We want the pressure at which Pt3Te4 (R-3m) has a density of 10.484 g/cm³, give or take 0.020 g/cm³. I used MACE-MPA-0 in MACE to find it. Any run would have to use one of 0, 0.5, 1 and 2 GPa.

Starting at 2 GPa, I got 10.825 g/cm³. The current value is too high. The relevant fact here is that pressure raises the density. Following it, the next setting is 1 GPa. That run gives 10.611 g/cm³. From the last two runs, a linear estimate gives about 0.41 GPa. The closest available choice is 0.5 GPa. The result there is 10.476 g/cm³. That is close enough to the target of 10.484 g/cm³, and I stopped there.